The task is to find, among 15 crystals that contain lutetium, the one with a density of 11.9 g/cm³ within 0.2 g/cm³. Calculations with LDA in GPAW treat the candidates one by one.

Below, the table shows the mean atomic mass of each candidate, available beforehand.

\begin{tabular}{lrr}
\hline
candidate & structure & mean atomic mass (u) \\
\hline
LuCd & CsCl type & 144 \\
LuNiSb & half-Heusler & 118 \\
LuGaO3 & P6\_3/mmc & 59 \\
LuNbO4 & P-4m2 & 55 \\
RbLuSe2 & R-3m & 105 \\
LuAl3 & Cu3Au type & 64 \\
LaLu3B & Pm-3m & 135 \\
Lu3InC & Pm-3m & 130 \\
LuBi2BrO4 & P4/mmm & 92 \\
LuB2 & P6/mmm & 66 \\
LuMgScO4 & I4mm & 44 \\
LuRu & CsCl type & 138 \\
LuAuSn & half-Heusler & 164 \\
LuPd2Sb & Heusler & 127 \\
LuYB4C4 & P4/m & 36 \\
\hline
\end{tabular}

In earlier results for crystals that contain lutetium, the density is mostly higher when the mean atomic mass is higher. The candidates are chosen with this in mind.

Starting with Lu3InC, the search obtains 10.7 g/cm³. The value is too low, so LuCd, with a higher mean atomic mass of 144 u, comes next and gives 10.6 g/cm³. LuCd moves the result away from the target, which shows that the mean atomic mass alone does not decide the outcome. Since the value lies below the target, the search picks LuAuSn, whose mean atomic mass of 164 u is higher. It gives 11.9 g/cm³. With this match, the search concludes after three runs.